Which of 11 films that contain arsenic has an electron affinity of 4.650 eV, within 0.040 eV? I calculate the electron affinity with LDA in GPAW 26.7.0, one candidate at a time. All structures come from an earlier relaxation with PBE.

From earlier calculations, I already have the band gap for every candidate:

| candidate | crystal structure | film | band gap (eV) |
|---|---|---|---|
| Al6As5P(10-10) | P31m | 18.1 Å | 1.43 |
| InAuAsCl(100) | Pmn2_1 | 8.1 Å | 0.54 |
| In2SbAs(11-20) | P3m1 | 9.1 Å | 0.79 |
| AlGaSbAs(11-20) | P3m1 | 8.5 Å | 1.05 |
| Ga2In2SbAsN2(11-20) | – | 7 Å, Sb at the surface | 0.21 |
| AlAs(110) | zinc blende | 6.1 Å | 0.32 |
| Ga2In2AsPN2(11-20) | – | 7 Å, P at the surface | 0.21 |
| AlGa2As2P(010) | Imm2 | 12.0 Å | 0.99 |
| Ga3SbAs2(11-20) | P3m1 | 10.4 Å | 0.60 |
| InAs(110) | zinc blende | 6.6 Å | 0.48 |
| Al3As2P(110) | – | 12 Å, P at the surface | 0.99 |

Among films that contain arsenic, those with a larger band gap have mostly shown a smaller electron affinity in earlier results. I relied on this when selecting candidates.

My first calculation is for Al6As5P(10-10) and gives 4.106 eV. Since the value is below the target, I choose In2SbAs(11-20), whose band gap is smaller at 0.79 eV. Its result is 4.331 eV. Too low, so next comes InAs(110) with a smaller band gap of 0.48 eV, giving 4.661 eV. This is the crystal I was looking for.